### Screening crystals that contain antimony for a given effective electron mass

The goal is a crystal with an effective electron mass of 0.276 mₑ. A deviation of up to 0.007 mₑ is accepted. There are 9 crystals that contain antimony to choose from. We calculate them one by one with PBE+D3(BJ) in VASP 6.6.1.

The band gap of each candidate is known from earlier calculations. The values are listed below.

| candidate | band gap (eV) |
|---|---|
| Bi2Sb2Se3S3 (R3m) | 0.324 |
| Bi5Sb3Se12 (Pm) | 0.810 |
| BiSbBr6 (R3) | 2.382 |
| SbTeI (P2_1/c) | 0.844 |
| Al2SbAs (P3m1) | 0.343 |
| BiSbSe2I2 (Pmn2_1) | 1.347 |
| SbAsS2I2 (P2_1/m) | 0.932 |
| Bi3SbTe3S3 (Pm) | 0.354 |
| BiSbSe2Br2 (P2_1/m) | 1.236 |

In earlier results for crystals that contain antimony, the band gap and the effective electron mass mostly rise together. A larger band gap thus points to a larger effective electron mass. This guides the choice. We start with Bi2Sb2Se3S3. The calculated effective electron mass is 0.190 mₑ. Since the result is too low, Bi5Sb3Se12 comes next. Its band gap of 0.810 eV is larger. The calculation gives 0.220 mₑ. The result is too low. We turn to a larger band gap and choose SbAsS2I2 (0.932 eV). It yields 0.272 mₑ. This crystal meets the target of 0.276 mₑ. No more candidates need testing.